The ionisation energy of AlAs (zinc blende) is to be brought to 5.325 eV, with a tolerance of 0.003 eV, by varying the thickness of a film with (110) faces. All values are obtained from PBE calculations in VASP. It is assumed that runs are possible at 4.1, 8.1, 12.2 and 16.2 Å and at no other settings.

A starting value of 5.316 eV is obtained at 16.2 Å.

At the first setting, which lies at one end of those available, the value is too low. It follows that the next candidate is 12.2 Å. This run gives 5.323 eV. The target of 5.325 eV is thus met within the tolerance, and the search is complete after two runs.